## Finding the pressure at which BiFeO3 (R3c) reaches a chosen minimum direct gap

This part asks at which pressure the minimum direct gap of BiFeO3 (R3c) comes to 1.070 eV, with a tolerance of 0.008 eV. To answer this, calculations were run with PBE in CP2K 2026.2. A separate method, r2SCAN, was used to relax the crystal structures before these calculations were made. It should be kept in mind that runs are possible only at 0, 2, 4 and 8 GPa.

The value at 8 GPa, the first setting tried, is 0.986 eV. Since the first result was too low and it came from the setting at the very end of the range, the search had to move in the only direction left. This led to 4 GPa, which gave 1.075 eV.

This meets the target of 1.070 eV within the tolerance, and the search ends. Interpolation between the runs gives about 4.22 GPa as the setting for exactly 1.070 eV.